At which strain along [001] under uniaxial stress does the volume per atom of Al2CoAg (P4/mmm) reach 13.59 Å³, within 0.01 Å³? Calculations with PBEsol in the unnamed code answer this. Only the values -1, 0, +1 and +2 % can be sampled in the calculations.

The search begins at +1 %, which gives 13.65 Å³. The last value was too high. It is known that stretching a crystal usually gives it more volume. This points to -1 % as the next setting. The run gave 13.58 Å³.

This meets the target of 13.59 Å³ within the tolerance. The search ends. Interpolation between the runs gives about -0.71 % for a value of exactly 13.59 Å³.